A search over strain along [001] under uniaxial stress for a given band gap in MnSe2O6 (P2_1/c)

At what strain along [001] under uniaxial stress does the band gap of MnSe2O6 (P2_1/c) come to 2.000 eV, within 0.005 eV? Calculations with LAK in VASP will settle this. Before these calculations, the structures had been relaxed with a different method, r2SCAN. We should keep in mind that runs can only be made at the following settings: -1.5, 0, +1.5 and +3 %.

The first calculation is done at 0 %. It gives 2.031 eV. That is too high, and from one run we cannot tell which way to go. So we try +1.5 % as well, which gives 1.997 eV. This result is within the tolerance, so the search is finished.